# Setting the thickness of a film with (110) faces to reach a wanted band gap for ZnSe (zinc blende)

The task: find the thickness of a film with (110) faces at which ZnSe (zinc blende) has a band gap of 1.847 eV, give or take 0.010 eV. Each trial is a PBE calculation run in Quantum ESPRESSO. Only the settings 6.1, 8.1, 10.1 and 12.2 Å are open to us, so we work with these.

At 10.1 Å, the first calculation gives 1.710 eV.

Since the result is too low and one point says nothing about the trend, we also try 6.1 Å. This gives 1.906 eV.

Now the target is bracketed by 6.1 Å and 10.1 Å. We pick 8.1 Å, between the two, and get 1.842 eV.

This meets the target of 1.847 eV within the tolerance, which took three runs in all.